A formation energy of -0.3501 eV/atom, within 0.0400 eV/atom, is the target for a search among 12 crystals that contain selenium. The calculations use PBE+D3(BJ) in VASP 6.6.1, one candidate after another.

Earlier calculations give the volume per atom of each candidate:

| candidate | structure | volume per atom (Å³) |
|---|---|---|
| Bi2TeSe | P3m1 | 31.39 |
| As2SeSI2 | Pmn2_1 | 27.17 |
| Zr2Pt3Se8S2 | P-3m1 | 21.46 |
| HfSiSe | P4/nmm | 17.62 |
| GaInSeS | P-3m1 | 25.23 |
| Ti2VSnSe8 | P-3m1 | 21.51 |
| In4Se3S | Pmn2_1 | 28.75 |
| Na2Ga2Se3S | P3m1 | 25.28 |
| Bi4TeSe4O | Cm | 28.22 |
| Zr2HfTaSe8 | C2/m | 23.27 |
| VMoSe2S2 | P-6m2 | 18.19 |
| Ti3Se4S2 | P3m1 | 19.71 |

Earlier results for crystals that contain selenium show that those with a larger volume per atom mostly have a higher formation energy. This guides the choice among the candidates.

1. The first candidate is Ti2VSnSe8, with a formation energy of -0.7718 eV/atom.
2. The result is too low. A crystal with a larger volume per atom follows, As2SeSI2 at 27.17 Å³, and gives -0.3365 eV/atom.

The result lies within the tolerance, so this crystal is the one sought. The search took two runs.